# Finding the strain along [110] under uniaxial stress that gives NaF (rock salt) a chosen band gap

The band gap of NaF (rock salt) is to be brought to 6.160 eV, within 0.005 eV, by varying the strain along [110] under uniaxial stress. Each run is a vdW-DF-cx calculation in SIESTA 5.4.2. Runs are possible only at the following settings: -2, -1, 0, +1 and +2 %.

Starting at −1 %, the result is 6.256 eV.

Too high. With one run the direction is unknown, so a second run is made at −2 %. It gives 6.261 eV.

Wrong direction. Going to the other side, to 0 %, gives 6.250 eV.

Right direction, too short a step. Going further, to +1 %, gives 6.205 eV.

A linear estimate from the last two runs gives about +2.0 %. The next run uses the nearest setting, +2 %, and gives 6.159 eV.

The result is close enough to 6.160 eV, and the search is complete after five runs.